The task is to find, among 9 crystals that contain magnesium, a crystal whose Debye temperature is 436.8 K within 8.0 K. We use SevenNet-0 in SevenNet and calculate one candidate after the other. The following table shows the volume per atom for all candidates, known from earlier calculations.

```
candidate            volume per atom (Å³)
Mg2Ni3B (R-3m)                       11.8
Mg4Te2SeS (Pm)                       29.4
MgCu2SiSe2S2 (Fmm2)                  20.6
MgCd3Te2Se2 (P3m1)                   32.3
MgHfO3 (Cmce)                        12.4
Mg3HgSeS3 (P3m1)                     24.9
Ba3CaMg2B3O9F3 (R3)                  14.6
MgMnS2 (R3m)                         22.6
MgMoO4 (Cmcm)                        13.9
```

Earlier results for crystals that contain magnesium show that those with a larger volume per atom mostly have a lower Debye temperature. We use this to guide the choice.

Our first run is for MgCu2SiSe2S2, which gives 272.6 K. The result is below the target. We therefore pick a crystal with a smaller volume per atom, Mg2Ni3B (11.8 Å³), and get 446.1 K. A linear estimate gives a volume per atom of about 12.3 Å³ for the target. The nearest remaining candidate is MgHfO3 (12.4 Å³), which gives 442.1 K. That is close enough to the target of 436.8 K, so the search ends with this crystal after three runs.